Search among 8 crystals of space group Pnma for a mean nearest-neighbour distance of 2.465 Å, tolerance 0.050 Å. Method: PBE+D3(BJ) in Quantum ESPRESSO 7.5, one candidate per run. The table lists the known mean atomic mass of each candidate.

| candidate | mean atomic mass (u) |
|---|---|
| CuSbSe2 | 85.8 |
| AlHO2 | 15.0 |
| BiClO | 86.8 |
| CuSbS2 | 62.4 |
| HgO | 108.3 |
| H3OF | 7.6 |
| BiIO | 117.3 |
| CuSbTe2 | 110.1 |

Guide for the choice: among crystals of space group Pnma, a higher mean atomic mass has mostly come with a larger mean nearest-neighbour distance in earlier results.

CuSbS2 is calculated first and gives 2.325 Å. Too low. We choose CuSbSe2, with a higher mean atomic mass of 85.8 u. It gives 2.446 Å. This crystal fits the target 2.465 Å. The search ends here, after two runs.